Sought: the strain along [010] under uniaxial stress that brings the band gap of Si2PbC3 (Imm2) to 0.569 eV, within 0.010 eV. Each run uses PBEsol+D3(BJ) in VASP 6.6.1. Only the settings 0, +0.8, +1.6 and +2.4 % are available for calculation, and no values in between can be run.

Starting at 0 %, the result is 0.654 eV.

The opening run, at the extreme setting, gave a value above the target. That leaves settings on a single side, and +0.8 % came next, with a result of 0.566 eV.

This is within the tolerance. The search is complete after two runs.